Calculations with PBEsol, run in VASP, are used here to find the biaxial strain in the (11-20) plane that brings the density of NaLa2FeO6 (R-3) to 6.285 g/cm³ within 0.010 g/cm³. Runs are possible at -1, 0, +1 and +2 %, and at no other settings.

Starting at 0 %, the calculation gives 6.210 g/cm³. The result so far is too low, and physics points the way: stretching a crystal usually lowers its density. Moving accordingly to −1 % gives 6.286 g/cm³. Close enough: the search is complete.